### Tuning the minimum direct gap of C (diamond) through the biaxial strain in the (001) plane

To find where the minimum direct gap of C (diamond) equals 7.301 eV within 0.010 eV, we vary the biaxial strain in the (001) plane and calculate each setting with G0W0@PBE in ABINIT 10.8.3. A relaxation with PBEsol provides the crystal structures used here. We compute this quantity only at -3, -2, -1 and 0 %.

Starting at 0 %, we obtain a value of 7.438 eV.

The search starts at one end of the range, where the value turns out too high. The remaining settings all lie on one side, and the run with -2 % returns 7.327 eV.

Moving further, to -3 %, gives 7.269 eV, as the previous step went the right way but stopped short of the target.

The search ends without a match. Setting -2 % gives the closest result, 7.327 eV, while the target of 7.301 eV falls between the values for -3 % and -2 %. Interpolating linearly, we estimate that the target corresponds to about -2.4 %.